# Finding a crystal with a target elastic constant C12 among crystals of three elements

Here the search is over 10 crystals of three elements for an elastic constant C12 of 29 GPa, allowing 6 GPa. The calculations are done one at a time with SevenNet-l3i5 in SevenNet 0.13.0.

The table below lists the volume per atom of each candidate, as known from earlier calculations.

| candidate | volume per atom (Å³) |
|---|---|
| Ti2PtRh (P4/mmm) | 15.62 |
| Ge4Sn5C (R3m) | 26.65 |
| Zr4NbN5 (R-3m) | 12.02 |
| Cr6As5P (R32) | 15.70 |
| HfCrN2 (P4/mmm) | 10.59 |
| CaMgGe (half-Heusler) | 26.20 |
| Mn2Ni5Pt (P4/mmm) | 12.03 |
| Rb2Hf2O5 (P4/mmm) | 16.81 |
| Y4PN3 (Pm-3m) | 16.97 |
| Co3PdPt2 (P4/mmm) | 13.54 |

In crystals of three elements, the volume per atom and elastic constant C12 have tended to move in opposite directions in earlier results: a larger volume per atom mostly means a lower elastic constant C12. That guides the search. First up is Cr6As5P, and its elastic constant C12 is 74 GPa. Too high, so the next choice is Y4PN3, whose volume per atom is larger at 16.97 Å³. The result is 60 GPa. The value is above the target. A crystal with a larger volume per atom is needed, so I took CaMgGe (volume per atom of 26.20 Å³), and it gives 28 GPa. That is within tolerance, so this crystal is the answer to the search.